This search looks for the strain along [11-20] under uniaxial stress giving Si4SnC5 (R3m) a minimum direct gap of 3.024 eV, with a tolerance of 0.002 eV. Each run is an r2SCAN calculation in VASP. These runs used structures relaxed previously with PBEsol. The set-up allows -1.5, 0, +1.5 and +3 % only, so any answer has to come from one of these.

We begin at -1.5 %, which gives 2.804 eV.

Value too low on the first run, at the limit of the range. With only one side left to try, +1.5 % is the obvious next step. It returns 3.024 eV. This meets the target of 3.024 eV to within the tolerance, and the search ends.